This section searches 9 crystals of three elements for a crystal with a band gap of 2.032 eV, allowing a deviation of 0.100 eV. Calculations with evGW0@PBEsol in VASP 6.6.1 are carried out for one candidate after another. Structural relaxation was done separately, with HSE06, before the properties were calculated.

Each candidate's mean atomic mass is known beforehand and appears in the following table.

| candidate | structure | mean atomic mass (u) |
|---|---|---|
| Ga2B3N5 | Cm | 24.2 |
| AlCuSe2 | I-42d | 62.1 |
| InAgO2 | P6_3/mmc | 63.7 |
| CuBSe2 | I-42d | 58.1 |
| AlInAs2 | P3m1 | 72.9 |
| Li2SiF6 | P321 | 17.3 |
| ScAgO2 | P6_3/mmc | 46.2 |
| AlCuTe2 | I-42d | 86.4 |
| CuBS2 | I-42d | 34.6 |

For crystals of three elements, earlier results show a general trend: where the mean atomic mass is higher, the band gap is mostly smaller. This trend guides the choice.

1. The search begins with CuBS2, and the calculation gives 2.502 eV.
2. Since the result is above the target, a crystal with a higher mean atomic mass is chosen next. This is ScAgO2, whose mean atomic mass is 46.2 u, and its result is 3.756 eV.
3. With ScAgO2, the result moves away from the target rather than toward it. The mean atomic mass is evidently not all that counts, and further candidates are needed. Because the last result is too high, the search moves to a crystal with a higher mean atomic mass, namely CuBSe2 (58.1 u). The result is 2.122 eV.

Since this result is within the tolerance of the target value, the search among the candidates is complete.